Controlling the volume per atom of LaPt5 (P6/mmm) by strain along [1-100] under uniaxial stress

Calculations with PBEsol in GPAW serve to find the strain along [1-100] under uniaxial stress that brings the volume per atom of LaPt5 (P6/mmm) to 18.226 Å³, to within 0.010 Å³. Calculations are available only at -1.6, -0.8, 0, +0.8 and +1.6 %, so the answer must be chosen from these settings.

The search begins at +0.8 % with a value of 18.355 Å³. It is known that stretching a crystal usually gives it more volume. The present value is too high, so the search moves to −0.8 % and obtains 18.246 Å³. The change was in the right direction yet fell short, and −1.6 % is tried next, with 18.193 Å³ as the result. Between the neighbouring settings −1.6 % and −0.8 % the result crosses 18.226 Å³, but no available setting lands within the tolerance. The closest is −0.8 %, at 18.246 Å³. A linear estimate puts the crossing at about −1.10 %.